For GaAlP2 (P3m1), the pressure is varied until the maximum zone-centre phonon frequency without LO shift equals 471.12 cm⁻¹ within 2.00 cm⁻¹. Each run is a PET-OMAD-S calculation in UPET. Runs are available only at the following settings: 0, 2, 4, 6 and 8 GPa.

The search starts at 0 GPa, which gives 435.77 cm⁻¹. First run at an extreme setting: value too low. Remaining settings are all on one side. Next run: 4 GPa, result 461.73 cm⁻¹.

The last two runs, joined by a straight line, give an estimate of about 5.4 GPa. The next run is at 6 GPa, the nearest setting available, and gives 472.06 cm⁻¹. The result meets the target of 471.12 cm⁻¹ within tolerance. The search ends after three runs.

All runs described above are listed below in the order in which they were made.

```
pressure (GPa)	max. phonon at Γ, no LO shift (cm⁻¹)
0	435.77
4	461.73
6	472.06
```